Calculations with PBE in SIESTA were used to find the biaxial strain in the (111) plane at which AlN (zinc blende) attains a density of 3.077 g/cm³, within 0.008 g/cm³. No settings other than 0, +0.75, +1.5 and +2.25 % can be used in the calculations.

The search was begun at 0 %, where 3.176 g/cm³ was obtained. The result up to this point was too high. This, together with the fact that stretching a crystal usually lowers its density, led to +0.75 % being calculated next, and 3.137 g/cm³ was obtained. A straight line through the last two runs reaches the target at about +1.90 %. The nearest available setting, +2.25 %, gave 3.061 g/cm³. The results at +0.75 % and +2.25 % bracket the target. At +1.5 %, between them, 3.099 g/cm³ was obtained. The search ended without a suitable setting. The target of 3.077 g/cm³ lies between the results for the neighbouring settings +1.5 % and +2.25 %, but neither is within the tolerance. The closer of the two is +2.25 %, with 3.061 g/cm³, and a straight line between the two results reaches the target at about +1.93 %.